The question is which pressure brings the change in volume per atom of LuYGa2O6 (I-42m) to -4.94 %, within 0.20 %. Calculations with PBE in VASP answer it. The available settings are 2.5, 5, 7.5 and 10 GPa. No others can be run.

Starting at 2.5 GPa yields -1.41 %.

The first setting lay at the edge of the range. The resulting value was too high. The search could only continue in one direction. It continued with 5 GPa. The value there is -2.70 %.

The linear estimate from the last two runs is about 9.3 GPa. The closest setting on offer is 10 GPa. The result is -5.03 %.

This matches the target within the tolerance. The search ends here.